Among 11 crystals of space group R-3c, I'm looking for one whose band gap comes to 3.77 eV, within 0.10 eV. Method: PBE in VASP, one candidate per run.

From earlier calculations, the formation energy of each candidate is already known:

| candidate | formation energy (eV/atom) |
|---|---|
| ZnWO3 | -1.49 |
| LaAl7Au3 | -0.54 |
| Ba4PdO6 | -2.12 |
| ScCoO3 | -2.14 |
| Sc2O3 | -3.52 |
| Sr4PdO6 | -2.22 |
| Ca4PdO6 | -2.32 |
| Sr4HfO6 | -2.98 |
| V2O3 | -2.29 |
| Mg4PdO6 | -1.88 |
| LiOsO3 | -1.33 |

The choice leans on earlier results for crystals of space group R-3c, where a higher formation energy has mostly meant a smaller band gap. The first run is for Ca4PdO6: 1.79 eV. Too low. Going to a lower formation energy, I picked Sc2O3 (-3.52 eV/atom), which gives 4.14 eV. The last two results, joined by a straight line, point to a formation energy of about -3.33 eV/atom. Among the candidates left, Sr4HfO6 is nearest, with -2.98 eV/atom, and gives 3.75 eV. Sr4HfO6 meets the target of 3.77 eV with 3.75 eV, after three runs.